For Mn2AlSb (P2_1), the task is to tune the strain along [001] under uniaxial stress until the mean nearest-neighbour distance is 2.5380 Å, within 0.0010 Å. Each setting is calculated with PBE in VASP. The available settings are -1, 0, +1 and +2 %, and any answer must come from this list.

Our first calculation was done at 0 %. It gives 2.5351 Å. Our current value was too low. Physics helps here: stretching a crystal usually moves its atoms apart. That fixes the side of the next setting, +2 %, and the run there gave 2.5476 Å. Since the results at 0 % and +2 % bracket the target, we chose +1 %, which lies between them, and obtained 2.5411 Å. Settings 0 % and +1 % sit next to each other and their results enclose the target of 2.5380 Å. Neither is close enough to count. The nearer one is 0 %, which gave 2.5351 Å. Drawing a straight line between the two results, the target would be met at roughly +0.5 %.